# Dependence of the density of Cd5Se4S (R3m) on biaxial strain in the (001) plane

For Cd5Se4S (R3m), the biaxial strain in the (001) plane is adjusted until the calculated density lies within 0.01 g/cm³ of 5.32 g/cm³. All runs use PBEsol in VASP. Runs can be performed at 0, +1, +2 and +3 %, and at no other setting.

A first calculation at +2 % returns 5.37 g/cm³.

It is known that stretching a crystal usually lowers its density. With the present value too high, the next run uses +3 % and gives 5.32 g/cm³.

The deviation from 5.32 g/cm³ is within the tolerance. The search is complete after two runs.